# The lattice parameter c of MgGeN2 (R3m) as a function of pressure, with a search for a target value

I look for the pressure at which the lattice parameter c of MgGeN2 (R3m) comes to 15.731 Å, within 0.020 Å, using PET-OMAD-S in UPET. The available settings are 0, 5, 10 and 15 GPa, and I have no runs between them.

Starting at 0 GPa, I get 16.184 Å.

The value so far is too high. Since pressure usually shortens the lattice parameters, I moved to 5 GPa, which gave 16.007 Å.

A straight line through the last two runs reaches the target at about 12.8 GPa. The nearest available setting is 15 GPa, which gives 15.724 Å.

It meets the target of 15.731 Å within the tolerance, so I made no further runs.